We want the share of Sb replaced by As at which GaSb (zinc blende) has a volume per atom of 28.6 Å³, give or take 0.3 Å³, and find it with PBEsol in VASP. The set of possible runs is fixed: 0, 25, 50, 75 and 100 %.

We start at 75 %, which gives 24.1 Å³.
That is too low, and a single run does not show which way to go, so a second run is made at 25 %. It gives 27.1 Å³.
Right direction, not far enough: the next run goes on to 0 % and gives 28.6 Å³.
That is within the tolerance, and the search is complete.